Finding a crystal with a chosen transverse speed of sound among crystals that contain tellurium

We have 12 crystals that contain tellurium. We want one with a transverse speed of sound of 1.78 km/s, give or take 0.05 km/s. Each candidate is calculated in turn with SevenNet-l3i5 in SevenNet 0.13.0.

Earlier calculations give the mean nearest-neighbour distance of each candidate. The table lists these values.

| candidate | structure | mean nearest-neighbour distance (Å) |
|---|---|---|
| LaTaTe2O2 | R-3m | 2.635 |
| SrMnTeO6 | P312 | 2.003 |
| AlGa2Cd3Bi3Te3 | Cm | 2.779 |
| Cd5Te2SeS2 | R3m | 2.672 |
| AlGaIn2Te3Se | Immm | 2.868 |
| AlInTe2 | R-3m | 2.986 |
| ZnTe | P6_422 | 2.716 |
| Cd4Te2SeS | P3m1 | 2.709 |
| ZnTe | wurtzite | 2.680 |
| NbTeF2 | P4/mmm | 2.238 |
| MgZnTeSe | Pmm2 | 2.592 |
| Zn4Te2SeS | Amm2 | 2.495 |

Earlier results on crystals that contain tellurium help here. Where the mean nearest-neighbour distance is larger, the transverse speed of sound is mostly lower. The next candidate is chosen on this basis.

We start with ZnTe (wurtzite). The result is 1.85 km/s.

Above the target, so we move to a larger mean nearest-neighbour distance. ZnTe (P6_422) (2.716 Å) yields 1.81 km/s.

The target was 1.78 km/s. This crystal meets it, so the search stops here.